Which of the point defects in crystals that contain zinc has the wanted maximum gap near the Fermi level

Aim: among 10 point defects in crystals that contain zinc, find one with a maximum gap near the Fermi level of 0.89 eV, within 0.07 eV. Candidates are calculated one by one with WC in SIESTA. From earlier calculations, the candidates have the following values of distance to the site's neighbours.

| candidate | crystal structure | defect | mean distance to neighbours (Å) |
|---|---|---|---|
| Mg3ZnS4 | Pm-3m | Ag-doped, cell of 32 atoms | 2.6867 |
| ZnCd4Se2S3 | R3m | 25% Al | 2.4044 |
| Li2ZnCdP2 | P-4m2 | 6.25% Pb | 2.7367 |
| ZnCd4Se5 | I-4m2 | 20% P | 2.5308 |
| Li2ZnSnS4 | I-4 | Ga-doped, cell of 32 atoms | 2.3030 |
| ZnCdC2O6 | R-3 | 25% Ga | 1.7833 |
| ZnSnO3 | R-3 | 25% Ta | 2.0157 |
| Mg3Zn2O5 | Immm | 10% As | 2.5254 |
| ZnO | zinc blende | 12.5% H | 1.9933 |
| Zn2CdS3 | P3m1 | Al-doped, cell of 24 atoms | 2.3046 |

Earlier results suggest a rule for point defects in crystals that contain zinc. Those with a larger distance to the site's neighbours mostly show a smaller maximum gap near the Fermi level, and the next candidate is picked accordingly.

Starting with ZnSnO3 with 25% Ta, the result is 1.38 eV.

Since the value is too high, Ga-doped Li2ZnSnS4 is chosen for its larger distance to the site's neighbours of 2.3030 Å. Its result is 2.06 eV.

The result for Ga-doped Li2ZnSnS4 moved away from the target, against the rule of thumb. So distance to the site's neighbours is not all that counts. The search continues. Since the value is too high, Li2ZnCdP2 with 6.25% Pb is chosen for its larger distance to the site's neighbours of 2.7367 Å. Its result is 0.89 eV.

This is the crystal in question, and the search ends.